**The biaxial strain in the (001) plane at which Cu2ZnSnSe4 (I-42m) attains a chosen volume per atom**

For Cu2ZnSnSe4 (I-42m), we searched for the biaxial strain in the (001) plane that brings the volume per atom to 23.05 Å³, allowing a deviation of 0.03 Å³, using PET-MAD-S 1.6 as implemented in UPET. Runs are available at -1.6, -0.8, 0, +0.8 and +1.6 % and at no other settings.

The first run, at 0 %, gives 23.18 Å³.

The value so far is too high. Since stretching a crystal usually gives it more volume, the next run moved to -0.8 %, which gave 23.04 Å³. This is close enough to 23.05 Å³ to satisfy the tolerance, and the search stops at this point.